### Search over biaxial strain in the (0001) plane for a target density of AlN (wurtzite)

I searched for the biaxial strain in the (0001) plane that gave AlN (wurtzite) a density of 3.073 g/cm³ within 0.009 g/cm³, calculating each setting with PBE in CP2K. Only the settings 0, +1.5, +3 and +4.5 % were available for runs, so I could not check anything in between.

My first run was at 0 %. It gave 3.207 g/cm³.
The result so far was too high, and stretching a crystal usually lowers its density. That pointed to +1.5 % as the next setting, which gave 3.139 g/cm³.
The last two runs, joined by a straight line, pointed to about +3.0 %. The closest setting I could use was +3 %, and it gave 3.076 g/cm³.
The result was within the tolerance, which ended the search after three runs.